Finding a wanted effective hole mass among crystals that contain cadmium

We search 11 crystals that contain cadmium for one with an effective hole mass of 0.49 mₑ, within 0.04 mₑ. Each candidate is calculated in turn with mBJ in VASP. Before these calculations, all structures had been relaxed with PBE. The band gap of each candidate is known from previous calculations and is given in the table.

```
candidate          band gap (eV)
Mg3Zn4CdTe8 (Pm)           2.311
HfCd2SnO6 (R3)             3.179
ZnCdTe2 (P3m1)             1.810
Be2Cd3S5 (R3m)             2.831
CaZnCd2O4 (Cm)             2.449
RbCd2AsSe (I-4m2)          0.497
Cd5HgTe2SeS3 (Pm)          1.171
Mg3Zn4CdS8 (Pm)            3.728
Cd5HgTeSe2S3 (Pm)          1.232
Cd4Hg2Se5S (P3m1)          0.920
Cd4TeSeS2 (Pm)             1.442
```

Among crystals that contain cadmium, a larger band gap has in earlier results mostly gone with a larger effective hole mass, and we use this to pick the next candidate.

First we calculate Cd4Hg2Se5S and obtain 0.36 mₑ. Since the value is too low, we move to Cd5HgTe2SeS3, which has a larger band gap (1.171 eV). The result is 0.40 mₑ. A straight line through the last two results puts the target at a band gap of about 1.736 eV. Of the crystals left, ZnCdTe2 comes nearest, at 1.810 eV, and gives 0.37 mₑ. This goes against the rule of thumb, since ZnCdTe2 moved away from the target. The band gap is clearly not the only factor, and the search goes on. We need a higher value, so we choose Mg3Zn4CdTe8 with its larger band gap of 2.311 eV. It gives 0.47 mₑ. This is the crystal we were after, which ends the search after four runs.